**Screening crystals of space group Imm2 for a target Young's modulus**

We search 12 crystals of space group Imm2 for one with a Young's modulus of 124.65 GPa, give or take 10.00 GPa, running PET-MAD-S 1.6 in UPET for one candidate at a time. Earlier calculations give the volume per atom for each candidate, listed in the table below.

<table>
<tr><th>candidate</th><th>volume per atom (Å³)</th></tr>
<tr><td>Zr3HfTiN5</td><td>11.581</td></tr>
<tr><td>Al4GaAs2P3</td><td>21.416</td></tr>
<tr><td>ZrHfTi3N5</td><td>10.570</td></tr>
<tr><td>AlGa4Sb5</td><td>29.039</td></tr>
<tr><td>TiMo3N2</td><td>11.891</td></tr>
<tr><td>Ga3AsN2</td><td>14.435</td></tr>
<tr><td>Al6BAs6P</td><td>21.200</td></tr>
<tr><td>TaNb5P6</td><td>15.940</td></tr>
<tr><td>Al2Ga2InAs5</td><td>23.923</td></tr>
<tr><td>Al3GaInSb5</td><td>30.452</td></tr>
<tr><td>Zr3HfNbC3N2</td><td>12.283</td></tr>
<tr><td>AlIn2AsN2</td><td>17.258</td></tr>
</table>

For crystals of space group Imm2, earlier results link a larger volume per atom to a lower Young's modulus in most cases. That guides which candidate comes next.

We begin the search at Zr3HfNbC3N2, which yields 385.86 GPa. The result lies above the target. Next is AlGa4Sb5, whose volume per atom is larger (29.039 Å³), and it yields 69.93 GPa. From the last two results, a straight line places the target at a volume per atom of about 26.137 Å³. Al2Ga2InAs5, with 23.923 Å³, lies closest and yields 92.41 GPa. Linear estimate: a volume per atom of about 16.586 Å³. Nearest remaining candidate: TaNb5P6 (15.940 Å³). Result: 249.06 GPa. We fit a straight line to the last two results and find a volume per atom of about 22.280 Å³. Among the rest, Al4GaAs2P3 (21.416 Å³) is nearest. It gives 110.83 GPa. A straight line through the last two results puts the target at a volume per atom of about 20.869 Å³. Of the candidates left, Al6BAs6P comes nearest (21.200 Å³) and gives 116.38 GPa. This is the crystal we want, and the search ends.